Finding the strain along [100] under uniaxial stress at which Cd3TeS2 (Cmc2_1) reaches a set minimum direct gap

The minimum direct gap of Cd3TeS2 (Cmc2_1) should reach 1.73 eV within 0.01 eV. The strain along [100] under uniaxial stress is varied to find the point. Method: HSE06@PBE, program: GPAW 26.7.0. The crystal structures were relaxed beforehand with r2SCAN. The choice is limited to 0, +1.2, +2.4 and +3.6 %. Runs at other settings are not possible.

The first run is at 0 %. It gives 1.77 eV. An extreme setting was used for the first run. The value it gave was too high. The search can only move one way from there. +2.4 % came next. It gave 1.70 eV.

A straight line through the last two runs reaches the target at about +1.4 %. The nearest available setting is +1.2 %. It gives 1.73 eV. This is within the tolerance. The search ends here.